We search 11 single layers for an effective hole mass of 0.162 mₑ, within 0.020 mₑ. Each candidate is calculated in turn with LDA in GPAW. Before these calculations, all structures had been relaxed with PBE+D3(BJ). For each candidate, the band gap from earlier calculations is shown in the table.

| candidate | band gap (eV) |
|---|---|
| Zr2Hf2Se3S5 | 0.4 |
| Bi2TeSe2 | 1.1 |
| MoSe2 | 1.5 |
| Si3As2O9 | 5.3 |
| Bi3SbTe3Se3 | 0.8 |
| MgI2 | 3.8 |
| WMoS4 | 1.8 |
| W2MoSe2S4 | 1.8 |
| Sn3Se5S | 0.8 |
| BiAsTeSe2 | 0.9 |
| TiSn2S6 | 0.4 |

The choice is guided by earlier results for single layers. In these, the effective hole mass is mostly larger where the band gap is larger.

We start with Bi3SbTe3Se3, which gives 0.478 mₑ. The value is above the target, so we pick a smaller band gap. Zr2Hf2Se3S5 has 0.4 eV and gives 0.171 mₑ. This is the crystal sought. The search ends after two runs.